Calculations with AM05 in SIESTA 5.4.2 are used to find, among 9 crystals that contain yttrium, one whose effective electron mass equals 0.25 mₑ within 0.03 mₑ. One candidate is calculated at a time. The crystal structures were relaxed beforehand with PBE.

Values of band gap from earlier calculations are available for all candidates and are shown here.

| candidate | structure | band gap (eV) |
|---|---|---|
| Y2Sc3AlN6 | P3m1 | 1.410 |
| LaYAl2O6 | R32 | 4.505 |
| YInN2 | P4/nmm | 0.632 |
| Y3Al2BN6 | P3m1 | 1.697 |
| LaYAl2O6 | I-42m | 3.606 |
| YSc2InN4 | Pmm2 | 0.890 |
| KYTi2O6 | P4/mmm | 1.535 |
| YAl4Ga2InO12 | R3 | 2.714 |
| La2LuYO6 | P3m1 | 3.995 |

For crystals that contain yttrium, earlier results indicate that band gap and effective electron mass mostly rise together. Candidates with a larger band gap are therefore expected to have a larger effective electron mass.

The first candidate is YSc2InN4, with an effective electron mass of 0.35 mₑ. To bring the result down, a crystal with a smaller band gap is chosen, namely YInN2 at 0.632 eV, and it yields 0.26 mₑ. The search therefore ends with this crystal, having required two runs in total.